The target is an in-plane stress of -1.564 GPa for GeSb2S4 (R3m), within 0.100 GPa, and the variable to adjust is the biaxial strain in the (0001) plane. Each run was a calculation with rev-vdW-DF2 in VASP. It should be said that runs could only be carried out at -1.5, -0.75, +0.75 and +1.5 %, and no intermediate settings were considered.

The search began with a run at +0.75 %, giving 0.701 GPa. It is known that more stretching needs more tensile stress. As the result up to this point was too high, this pointed towards -0.75 %, which gave -0.783 GPa. A straight line through the last two runs reaches the target at about -1.54 %. The nearest available setting is -1.5 %, which gives -1.574 GPa. This lies close enough to the target of -1.564 GPa, and the search was therefore stopped after three runs.